Let's find which of 12 crystals of four elements reaches a minimum direct gap of 1.041 eV, within 0.100 eV. The minimum direct gap of each candidate comes from PBEsol in GPAW 26.7.0, one at a time.

Earlier calculations give us the formation energy for each candidate. They are collected here:

```
candidate     structure  formation energy (eV/atom)
Ba2LaSbO6          C2/m                      -2.682
Ca6As2Br3Cl3       Pmmm                      -1.969
ZrSnPb2O6         Fm-3m                      -1.993
Ca2HfPbO6          I4/m                      -2.531
KPCO                R3m                      -0.577
Si3Ge2SnN8           Pm                      -0.521
Al2BSbAs2         I-4m2                       0.075
BaNi2As2O8          R-3                      -1.438
Cs2Mg2SbP          P4mm                      -0.609
Zn6TeSe3S2           Cm                      -0.657
BaZrB2O6            R-3                      -2.995
Al2In2SbP3         Amm2                      -0.263
```

We can lean on what is known for crystals of four elements. There, those with a higher formation energy have mostly shown a smaller minimum direct gap, and this guides the choice.

For the first run we take Ca6As2Br3Cl3 and get 1.550 eV. Too high. We go to a higher formation energy and take BaNi2As2O8, whose formation energy is -1.438 eV/atom. That gives 1.588 eV. The rule of thumb doesn't hold for BaNi2As2O8: the result got further from the target, so other things matter besides the formation energy. We're over the target, so the next candidate should have a higher formation energy. Zn6TeSe3S2 has -0.657 eV/atom, and it comes out at 1.067 eV. That meets the target of 1.041 eV within the tolerance, so this crystal is the answer. The search took three runs.